To see where the density of VReTe2S2 (P-6m2) comes to 8.30 g/cm³ within 0.02 g/cm³, I varied the biaxial strain in the (0001) plane and calculated each case with PBE+D3(BJ) in GPAW. I can't choose the setting freely. The runs can be done at -1.5, -0.75, 0, +0.75 and +1.5 % and at no other values.

At 0 %, the first result was 8.22 g/cm³. The last result was too low, and since stretching a crystal usually lowers its density, -1.5 % was the sensible next setting. That run gave 8.41 g/cm³.

From a linear estimate based on the last two results, the target should lie near -0.63 %. I ran the closest available setting, -0.75 %, and got 8.31 g/cm³. That falls within the tolerance, so I did not need further runs. It took three runs in all.